At which strain along [010] under uniaxial stress does the transverse strain of Al2Ga2AsP3 (Amm2) reach -0.66 %, within 0.06 %? Calculations with PBEsol+D3 in GPAW answer this. We can compute the crystal only at -2.4, -1.2, +1.2 and +2.4 %.

The first run, at -2.4 %, gives 0.63 %. The current value is too high. It is known that a crystal that is stretched in one direction usually shrinks across it, so the search shifts to -1.2 % and finds 0.32 %. A linear estimate from the last two results points to about +2.6 %. We run the closest setting, +2.4 %, and get -0.65 %. This one is within the tolerance, and the search finishes.

For reference, the table gathers all of these runs in the order they happened.

| strain (%) | transverse strain (%) |
|---|---|
| -2.4 | 0.63 |
| -1.2 | 0.32 |
| 2.4 | -0.65 |